Tuning the volume per atom of KIn9Co2 (P6/mmm) by pressure

The study seeks the pressure at which KIn9Co2 (P6/mmm) has a volume per atom of 22.964 Å³, within 0.040 Å³. We run PET-MAD-S 1.6 in UPET to find it. Runs are available at 0, 0.5, 1 and 2 GPa and at no other setting.

Our first run uses 0 GPa and returns 23.378 Å³. With the value too high, the study turns to the side that the physics favours, because pressure lowers the volume per atom. It runs 1 GPa and obtains 22.976 Å³. That meets the target of 22.964 Å³ within the tolerance, and the search stops after two runs.